Determination of the shear strain between [0001] and [1-100] at which LiScF4 (R-3m) attains a prescribed band gap

For LiScF4 (R-3m), the shear strain between [0001] and [1-100] is sought at which the band gap amounts to 5.98 eV, with a tolerance of 0.01 eV. Calculations with PBEsol in GPAW serve to find it. The settings open to calculation are restricted to 0, +1.5, +3 and +4.5 %.

At 0 %, the first run yields 6.06 eV. The first run was made at the outermost setting available, and the value it gave lies above the target. Only settings on one side therefore remain, and the next run is made at +1.5 %, which gives 6.01 eV.

A straight line drawn through the last two points meets the target at about +2.4 %. The next run is carried out at the nearest available setting, +3 %, with the result 5.97 eV. The search therefore ends at +3 %, whose value of 5.97 eV satisfies the target of 5.98 eV.